Searching crystals of space group R3m for a chosen maximum zone-centre phonon frequency without LO shift

Target: a maximum zone-centre phonon frequency without LO shift of 184.00 cm⁻¹, within 10.00 cm⁻¹. The candidates are 11 crystals of space group R3m. We run PET-OMAD-S calculations in UPET 0.3.1, one crystal after another. Each candidate comes with a known mean atomic mass, shown here.

\begin{tabular}{lr}
\hline
candidate & mean atomic mass (u) \\
\hline
Zn2TeS & 72.6 \\
Si5Ge4Sn & 55.0 \\
Ti2NbN2 & 43.3 \\
Li4In2CdPd & 59.5 \\
Zn2Cd6Se5S3 & 81.0 \\
ZnCd4Te5 & 115.3 \\
ZrVCN & 42.0 \\
Si5Pb3 & 95.3 \\
AlIn4Sb5 & 109.5 \\
CdSnAsN & 80.0 \\
ZrTi2Ta2Si5 & 68.9 \\
\hline
\end{tabular}

The choice is guided by earlier results for crystals of space group R3m. They show that a higher mean atomic mass mostly comes with a lower maximum zone-centre phonon frequency without LO shift.

The first candidate is Si5Pb3. Its maximum zone-centre phonon frequency without LO shift comes out as 439.53 cm⁻¹.

The result is above the target. The next candidate should have a higher mean atomic mass. We take ZnCd4Te5, whose mean atomic mass is 115.3 u, and get 184.05 cm⁻¹.

This is the crystal the search was after. It took two runs to find it.